From a pool of 10 crystals that contain zinc, one candidate at a time is calculated with PBEsol in VASP 6.6.1, with the goal of finding a basal-plane lattice thermal conductivity at 300 K of 9.8 W/(m K) to within 0.7 W/(m K). The candidates are listed below together with their Debye temperature, as obtained in earlier calculations.

| candidate | structure | elastic Debye temperature (K) |
|---|---|---|
| MgZn2Se2S | I-4m2 | 276 |
| ZnCd2Te3 | P3m1 | 176 |
| SrZn2P2 | P-3m1 | 376 |
| Zn2BeS3 | P3m1 | 420 |
| ZnSnSb2 | I-42d | 215 |
| ZnCd2S3 | P3m1 | 248 |
| MgZn3Se4 | P3m1 | 259 |
| Mg2Zn2CdSe5 | I-4m2 | 234 |
| Mg3ZnO4 | R-3m | 755 |
| MgZnO2 | P3m1 | 468 |

Previous results for crystals that contain zinc reveal a positive correlation: those with a higher Debye temperature mostly exhibit a higher basal-plane lattice thermal conductivity at 300 K. This informs the order of evaluation.

The search starts with Mg3ZnO4, yielding 14.0 W/(m K). Since the result lies above the target, the next candidate should have a lower Debye temperature. The choice is MgZnO2 (468 K), giving 45.8 W/(m K). Contrary to expectation, MgZnO2 takes the result further from the target. The Debye temperature is thus not all that matters, and the search proceeds. Since the result lies above the target, the next candidate should have a lower Debye temperature. The choice is ZnCd2Te3 (176 K), giving 4.8 W/(m K). From a linear estimate through the last two points, the target should lie at a Debye temperature of approximately 212 K. We therefore calculate ZnSnSb2 (215 K), the nearest remaining candidate, obtaining 10.2 W/(m K). The result agrees with 9.8 W/(m K) within the tolerance, so this crystal is the one sought.